For Mo2TeS3 (single layer), we want the share of S replaced by Se at which its film height equals 3.95 Å within 0.01 Å. Runs with PET-OMAD-S in UPET 0.3.1 settle this. The settings available for the runs were 0, 16.7, 66.7, 83.3 and 100 %, and no others.

We start at 100 %, which gives 3.85 Å.

Because the starting setting was already at the edge of the range, a result that is too low leaves the search with only one direction to move in. Trying 66.7 % next gives 3.91 Å.

We are closer, but not there yet, so we continue in the same direction to 16.7 %, which gives 3.95 Å.

That is close enough to the target of 3.95 Å, and the search stops after three runs.